The aim here is to find the biaxial strain in the (100) plane at which the in-plane stress of Fe4Co3Pt (P4/mmm) comes to −1.1 GPa, within 0.2 GPa. Each step is a PBE calculation run in the unnamed plane-wave code. Calculations are available only at -2, -1, +1 and +2 %, so the answer has to be one of these settings.

Starting at +1 %, we find 1.3 GPa. The value so far is too high. Since more stretching needs more tensile stress, the next setting to try is −1 %, which gives −1.0 GPa. This is within the tolerance, so the search ends here.